Adjusting the lattice parameter a of Cu2AgSn (R3m) by pressure

We want to find the pressure at which the lattice parameter a of Cu2AgSn (R3m) comes to 4.37 Å, to within 0.01 Å, and use r2SCAN calculations in VASP for this purpose. It is worth keeping in mind that the runs are limited to a fixed set of settings, namely 0, 2, 4 and 8 GPa.

At 0 GPa, the starting point, the result is 4.46 Å. As pressure usually shortens the lattice parameters, and the present value is too high, the search moves towards 4 GPa. With this setting we obtain 4.41 Å. A straight line through the last two runs reaches the target at about 7.2 GPa. The nearest setting available is 8 GPa, which gives 4.37 Å. This agrees with the target within the tolerance, which concludes the search.